# Exercise: finding a target electronic permittivity among crystals that contain scandium

Which of 14 crystals that contain scandium has an electronic permittivity of 5.435, to within 0.200? The electronic permittivity is calculated for one candidate at a time, with r2SCAN in the unnamed plane-wave code. From previous calculations we already know the band gap of each candidate. These values are collected in the following table.

| candidate | structure | band gap (eV) |
|---|---|---|
| ScAlCuAgS4 | I-4 | 1.78 |
| Y2ScGaN4 | Cm | 1.20 |
| CuScO2 | P6_3/mmc | 2.57 |
| ScAlN2 | Pna2_1 | 3.42 |
| YScCO | P6_3mc | 1.61 |
| ScInN2 | R3m | 1.60 |
| YScIn2N4 | R-3m | 2.38 |
| YScAl2O6 | Imm2 | 4.36 |
| YScV2O8 | I-4 | 2.86 |
| ScAlO3 | Cm | 3.58 |
| Sc2GaN3 | Cmc2_1 | 1.42 |
| Y2ScGaN4 | Pm | 2.01 |
| ScInN2 | Pmn2_1 | 1.87 |
| Ba2ScTaO6 | Fm-3m | 3.63 |

Among crystals that contain scandium, a larger band gap has mostly gone with a lower electronic permittivity in earlier results. This helps us decide which candidate to try.

Our first candidate, ScAlO3, gives 3.724.

Since the value is too low, we try YScIn2N4, whose band gap is smaller at 2.38 eV. The result is 8.044.

From a straight line through the two most recent results, we need a band gap of about 3.10 eV. YScV2O8, with 2.86 eV, is the closest of the remaining candidates and gives 5.059.

A straight line through the last two results puts the target at a band gap of about 2.80 eV. Of the remaining candidates, CuScO2 comes nearest (2.57 eV), and it gives 5.503.

This time the target is met: CuScO2 gives 5.503. In total, four runs were needed.